The biaxial strain in the (001) plane at which the mean nearest-neighbour distance of Cd4HgS5 (Imm2) equals 2.5335 Å within 0.0006 Å is sought. Calculations are carried out with r2SCAN+rVV10 in the unnamed plane-wave code. Runs are possible at the following settings only: 0, +1, +2 and +3 %.

At +2 %, a value of 2.5413 Å is obtained in the first run.

The value obtained so far is too high. Since stretching a crystal usually moves its atoms apart, the next run is made with 0 %, which gives 2.5336 Å.

This is within the tolerance around the target of 2.5335 Å, and the search is ended after two runs.